We look for a crystal with an elastic constant C12 of 90.6 GPa within 5.0 GPa among 14 crystals that contain lead. Each candidate gets its own r2SCAN calculation in VASP 6.6.1. Earlier calculations give the mean nearest-neighbour distance of each candidate, as the following table lists.

| candidate | mean nearest-neighbour distance (Å) |
|---|---|
| Si2Pb (P3m1) | 2.5171 |
| MgPbP2 (I-42d) | 2.5618 |
| SnPb2S3 (P-3m1) | 2.9496 |
| KPbBr3 (cubic perovskite) | 3.2049 |
| Pb2SeS (R-3m) | 3.0196 |
| Si2PbC3 (P6_3mc) | 1.9254 |
| Pb2SeS (P3m1) | 2.8976 |
| NbPbAsO6 (P312) | 1.9432 |
| MgHgPb2As4 (I-4) | 2.6512 |
| SnPbO3 (cubic perovskite) | 2.2016 |
| Hg3PbTe4 (P-43m) | 2.9045 |
| MgAl4PbO8 (F-43m) | 1.9660 |
| PbO (P4_2/mmc) | 2.3867 |
| PbS (P4_2/mmc) | 2.8324 |

We let earlier results guide the choice: for crystals that contain lead, the elastic constant C12 is mostly lower where the mean nearest-neighbour distance is larger.

The first candidate is Hg3PbTe4, and its elastic constant C12 comes out as 31.8 GPa. Too low, so we turn to a smaller mean nearest-neighbour distance and pick PbO (2.3867 Å). The result is 16.5 GPa. The result for PbO moves away from the target, against the rule of thumb, so the mean nearest-neighbour distance is not all that counts. The search continues. We need a smaller mean nearest-neighbour distance and take Si2PbC3, with 1.9254 Å. It returns 87.5 GPa. With this the target 90.6 GPa is reached, and this crystal is our answer. The search uses three runs.